**Which of the crystals that contain tantalum meets a target mean nearest-neighbour distance?**

Among 11 crystals that contain tantalum, we seek one with a mean nearest-neighbour distance of 1.93 Å to within 0.03 Å, calculating the mean nearest-neighbour distance with PET-MAD-S 1.6+D3(BJ) in UPET 0.3.1 for one candidate at a time.

The mean atomic mass, already known for every candidate, is listed below.

```
candidate   structure  mean atomic mass (u)
TaVWMoO11         R3m                    46
TaIrTe4        Pmn2_1                   147
Li2TaNbO6          R3                    38
TaInSe2S2          Pm                    86
TaN            I4_1md                    97
Ta3NbO10           Pm                    57
Sr2TaInN4        C2/m                    66
Ta2NiS5          Cmcm                    73
TaGaAs2Br2         Pm                    93
LiTaO3            R3c                    47
TaBiF8           Cmmm                    54
```

Previous results for crystals that contain tantalum reveal a positive correlation: those with a higher mean atomic mass mostly exhibit a larger mean nearest-neighbour distance. This informs the order of evaluation.

The initial calculation, for Sr2TaInN4, returns a mean nearest-neighbour distance of 2.27 Å. The result is above the target, so TaVWMoO11, with a lower mean atomic mass of 46 u, is calculated next and gives 1.77 Å. A linear estimate based on the two latest results gives a mean atomic mass of about 52 u. The closest remaining crystal, TaBiF8 (54 u), yields 2.00 Å. With the value too high, a lower mean atomic mass is sought, and LiTaO3 (47 u) is selected. It returns 1.93 Å. The result agrees with 1.93 Å within the tolerance, so this crystal is the one sought.